We search 14 crystals of space group R3m for an effective hole mass of 1.566 mₑ. The tolerance is 0.050 mₑ. Candidates are calculated one after the other with PBEsol in VASP 6.6.1.

For each candidate, the minimum direct gap is known from earlier calculations. The values are as follows.

```
candidate	minimum direct gap (eV)
Ga3B2P5	0.642
Cs2HfI3Cl3	2.466
Zn3BeSe4	1.648
KPCO	3.550
AlPN2	1.456
GaAsO3	3.340
Ti2NiPtGe2	1.205
MgZn6O7	0.779
Si8GeSnC10	2.410
ScInO3	2.223
GaBSbAs	0.784
CaSn2PbO6	1.308
MgCd3SeS3	1.350
YAlGa2N4	1.351
```

Among crystals of space group R3m, those with a larger minimum direct gap mostly have a larger effective hole mass, according to earlier results. The search uses this trend.

1. We start with Si8GeSnC10. It gives 0.615 mₑ.
2. Since this is too low, a crystal with a larger minimum direct gap is taken next: KPCO, with a minimum direct gap of 3.550 eV, which gives 1.522 mₑ.

The result is close enough to 1.566 mₑ, so this is the crystal looked for.